# Matching a required minimum direct gap within a set of crystals of three elements

Calculations with LDA in GPAW 26.7.0 with local orbitals are used to find, among 14 crystals of three elements, one whose minimum direct gap equals 2.67 eV within 0.20 eV. One candidate is calculated at a time. The following table gives the known mean atomic mass for all candidates.

```
candidate           mean atomic mass (u)
Ge2SiN4 (P2_1/m)                    32.8
Cu2HgO4 (I4_1/amd)                  56.0
CdCu2O4 (I4_1/amd)                  43.4
ZnCu2O4 (I4_1/amd)                  36.6
CdPbS2 (R3m)                        95.9
GaAl3As4 (Cm)                       56.3
GaAlSb2 (Cm)                        85.1
Ge2SnO6 (C222)                      40.0
HgPbS2 (R3m)                       118.0
Sr2FeI6 (Fm-3m)                    110.3
Ba2FeI6 (Fm-3m)                    121.3
ZrGe2O6 (C222)                      36.9
TiGe2O6 (C222)                      32.1
GaInS3 (Cm)                         56.1
```

Among crystals of three elements, a higher mean atomic mass has mostly gone with a smaller minimum direct gap in earlier results, and the search uses this as a guide.

The first calculation, for GaAlSb2, yields 0.33 eV. Too low, so the search moves to a lower mean atomic mass. Ge2SiN4, with 32.8 u, gives 3.14 eV. A straight line through the last two results puts the target at a mean atomic mass of about 41.5 u. Of the remaining candidates, Ge2SnO6 comes nearest (40.0 u) and gives 2.61 eV. As the result falls within the tolerance, this crystal is the one the search was for.